The task is to find, among 11 crystals of space group C2, a crystal with a maximum zone-centre phonon frequency without LO shift of 268 cm⁻¹. The tolerance is 30 cm⁻¹. The calculations use PBEsol in the unnamed plane-wave code, one candidate at a time. Earlier calculations give the mean nearest-neighbour distance of each candidate. The table lists them.

| candidate | mean nearest-neighbour distance (Å) |
|---|---|
| SnSiO4 | 1.7564 |
| YScSi2O7 | 1.7284 |
| LuScSi2O7 | 1.7259 |
| HfTiGa2As2 | 2.6669 |
| LaYTa2O8 | 1.9735 |
| YTiTa2O8 | 1.9551 |
| Si5Sn7 | 2.5382 |
| ScPSe2S2 | 2.1764 |
| AlPSe2S2 | 2.1523 |
| SiC3O8 | 1.3897 |
| Cs2Ag2SiGeO6 | 1.9579 |

For crystals of space group C2, earlier results link mean nearest-neighbour distance and maximum zone-centre phonon frequency without LO shift. When the mean nearest-neighbour distance is larger, the maximum zone-centre phonon frequency without LO shift is mostly lower. This guides the search.

The search begins with YScSi2O7, which gives 1042 cm⁻¹.

This result is too high. A crystal with a larger mean nearest-neighbour distance is tried next. That is HfTiGa2As2, with a mean nearest-neighbour distance of 2.6669 Å. It gives 265 cm⁻¹.

This crystal meets the target within the tolerance. No further candidates are needed.